Calculations with r2SCAN+D3(BJ), carried out in VASP, are used to find the biaxial strain in the (0001) plane that brings the density of WMoSeS3 (P3m1) to 6.94 g/cm³, within 0.02 g/cm³. The data cover the settings -1.2, 0, +1.2 and +2.4 % and no others.

At +1.2 %, the starting point, the result is 6.67 g/cm³.

It is known that stretching a crystal usually lowers its density. With the current value too low, the next run uses -1.2 % and yields 6.93 g/cm³. With that, the result lies within the tolerance, and the search stops after two runs.